We want to know at which biaxial strain in the (001) plane the band gap of SrTe (rock salt) comes to 2.359 eV, allowing a deviation of 0.005 eV. Calculations with HSE06@PBE in GPAW give the answer. The structures used here come from an earlier relaxation with PBEsol, not with the method of the present calculations. The runs can only be made at the following settings: -0.8, 0, +0.8 and +1.6 %.

A first calculation at +0.8 % yields 2.432 eV. We are above the target, but one run cannot tell us the direction. A second run at +1.6 % gives 2.461 eV. The last two runs define a straight line, which crosses the target at about -1.21 %. At -0.8 %, the nearest available setting, the result is 2.356 eV. With this result close enough to 2.359 eV, the search ends after three runs.